There are 13 candidates, all crystals that contain gallium. The goal is a longitudinal speed of sound of 5.07 km/s, with a tolerance of 0.09 km/s. Calculations use PET-OMat-S in UPET 0.3.1, one crystal at a time.

Each candidate's mean atomic mass is listed below. No calculation is needed for it.

\begin{tabular}{lrr}
\hline
candidate & structure & mean atomic mass (u) \\
\hline
Y4AlGa3N8 & P3m1 & 44 \\
AlGa3Sb2As2 & P1 & 79 \\
Ga3InSb3As & Cm & 96 \\
Ca2GaAgSe4 & I-42m & 72 \\
Ga3As2P & P3m1 & 65 \\
YGaSb2 & C222\_1 & 101 \\
GaIn2SbAs2 & Cm & 95 \\
ScTaGa2 & Pmn2\_1 & 91 \\
Li2AlGaGe2 & F-43m & 43 \\
GaBSbAs & R3m & 69 \\
Ga2Pt & antifluorite & 112 \\
AlGaSbAs & R3m & 73 \\
GaIn2P3 & P3m1 & 65 \\
\hline
\end{tabular}

Earlier results for crystals that contain gallium show a trend. Those with a higher mean atomic mass mostly have a lower longitudinal speed of sound. This guides the choice.

First up: Y4AlGa3N8, with a calculated longitudinal speed of sound of 6.08 km/s.

Too high. GaBSbAs, with a higher mean atomic mass of 69 u, comes next. It yields 5.02 km/s.

This crystal fits the requirement. No further candidates are needed.